Calculations with PET-MAD-S 1.6 in UPET 0.3.1 are used to determine the strain along [1-100] under uniaxial stress at which Al4NiPt3 (R3) reaches a volume per atom of 13.94 Å³, allowing a deviation of 0.01 Å³. Calculations are available only at -1, 0, +1 and +2 %, so the answer can be given only in terms of these settings.

The search begins at 0 %, where the calculation yields 13.99 Å³. The present value is too high. Given that stretching a crystal usually gives it more volume, the appropriate step is towards −1 %, and the run at that setting returned 13.94 Å³. Since this agrees with the target of 13.94 Å³ within the tolerance, no further runs are needed.